This part looks for the biaxial strain in the (001) plane that gives NdMg (P4/mmm) a volume per atom of 29.6 Å³, within 0.1 Å³. All runs use PET-OMat-S in UPET 0.3.1. The workflow supports runs at -2, -1, 0, +1 and +2 % and at no other settings.

At 0 %, the first run gives 29.4 Å³. With the value too low at this point, the physics helps: stretching a crystal usually gives it more volume. Following that, the next setting is +2 %, which gave 29.9 Å³. A linear estimate based on the last two runs gives about +0.8 %. The closest available choice is +1 %, which yields 29.6 Å³. This meets the target of 29.6 Å³ within the tolerance, so no further runs are needed.